A maximum zone-centre phonon frequency without LO shift of 817.2 cm⁻¹, to within 10.0 cm⁻¹, is sought among 15 crystals that contain oxygen. Each candidate in turn is calculated with PBEsol in VASP 6.6.1.

The table below gives the mean nearest-neighbour distance of each candidate, taken from earlier calculations.

```
candidate         structure  mean nearest-neighbour distance (Å)
LaTaO4                P-4m2                                 2.16
LuNbO4                P-4m2                                 2.06
Ca2ZrTiO6              I4/m                                 2.06
ZrTiGe2O6             Fm-3m                                 2.11
HfSiO4               I4_1md                                 1.81
YGaCu2O4              P-3m1                                 1.90
K2TaBiO6               Amm2                                 2.16
ZnO2                   Pa-3                                 1.69
LuScSi2O7                C2                                 1.73
Ir3RuO8                Cmmm                                 1.95
Zn3CdO4                P3m1                                 1.99
Zr2CO                  R-3m                                 2.29
NaHgAs3O6                R3                                 1.85
SrNbO3     cubic perovskite                                 2.18
MgCuO2                P-4m2                                 1.95
```

Earlier results for crystals that contain oxygen show that those with a larger mean nearest-neighbour distance mostly have a lower maximum zone-centre phonon frequency without LO shift. This trend, which holds for crystals that contain oxygen, guides the choice of candidates.

The first candidate is SrNbO3, with a maximum zone-centre phonon frequency without LO shift of 618.9 cm⁻¹. The result is below the target, which points to a crystal with a smaller mean nearest-neighbour distance. Ir3RuO8, whose mean nearest-neighbour distance is 1.95 Å, gives 772.2 cm⁻¹. Joining the last two results by a straight line gives a mean nearest-neighbour distance of about 1.88 Å for the target. YGaCu2O4, with 1.90 Å, is the closest of those remaining and gives 732.6 cm⁻¹. The value for YGaCu2O4 departs from the target, contrary to expectation from its mean nearest-neighbour distance. Other factors play a part, and the search proceeds. Since the result falls short of the target, HfSiO4 is chosen next for its smaller mean nearest-neighbour distance of 1.81 Å. Its value is 893.2 cm⁻¹. The last two results, taken on a straight line, point to a mean nearest-neighbour distance of about 1.85 Å. Of those still untried, NaHgAs3O6 (1.85 Å) lies closest, and it gives 820.9 cm⁻¹. This is the crystal sought, as its value is close enough to 817.2 cm⁻¹.